## Controlling the strain normal to the plane of Ti2Nb2VN5 (I4mm) with the biaxial strain in the (100) plane

Using VASP 6.6.1 with PBEsol, we search for the biaxial strain in the (100) plane at which the strain normal to the plane of Ti2Nb2VN5 (I4mm) equals -0.798 % to within 0.200 %. For this question, results are available only for -2, -1, +1 and +2 %.

We start with +2 % and obtain -1.581 %. The result is too low. Physics helps with the next choice here: a crystal that is stretched in a plane usually gets thinner across it. Following this, we move to +1 %, which gives -0.846 %. With this, the target of -0.798 % is met within the tolerance, and we stop.